# The shear modulus of crystals of three elements and the search for a specified value

The question addressed is which of 12 crystals of three elements reaches a shear modulus of 118.3 GPa, within 1.0 GPa. The shear modulus is obtained candidate by candidate from PET-OMAD-S calculations in UPET. The table below lists the volume per atom of the candidates, taken from earlier calculations.

| candidate | structure | volume per atom (Å³) |
|---|---|---|
| CsLaS2 | R-3m | 31.428 |
| K8SeS3 | Pm-3m | 33.810 |
| Ba4ICl7 | Pm | 29.689 |
| Ge2SnS3 | Cm | 21.138 |
| Al5InP6 | Cm | 21.212 |
| LiAgCl2 | P4/mmm | 19.053 |
| ScB2C2 | P4/mbm | 8.873 |
| Al2InP3 | P3m1 | 22.020 |
| AlGa4As5 | Imm2 | 22.765 |
| Si8Sn3C | Cm | 20.958 |
| Al4As3P | P-43m | 22.250 |
| Li2AgGe | F-43m | 14.744 |

For crystals of three elements, earlier results indicate that the shear modulus is mostly lower where the volume per atom is larger. This trend is used to choose the next candidate.

The search begins with Si8Sn3C, which gives 42.5 GPa. The value is below the target. A smaller volume per atom is therefore sought, and ScB2C2 (8.873 Å³) is calculated next, giving 117.9 GPa. It is thus the crystal that was sought, and the search ends here.